Search for the biaxial strain in the (100) plane that sets the volume per atom of H3Se2C4NO (P-1)

Using rVV10 in the unnamed plane-wave code, runs at several settings of the biaxial strain in the (100) plane are made until the volume per atom of H3Se2C4NO (P-1) lies within 0.005 Å³ of 13.100 Å³. The available settings are limited to -0.8, 0, +0.8 and +1.6 %.

The first run, at 0 %, gives 13.058 Å³. The value so far is too low. Since stretching a crystal usually gives it more volume, the next setting is +1.6 %, which gives 13.119 Å³.

A straight line through the last two runs reaches the target at about +1.10 %. The nearest available setting is +0.8 %, which gives 13.101 Å³. The target value 13.100 Å³ is reached within the tolerance, which ends the search.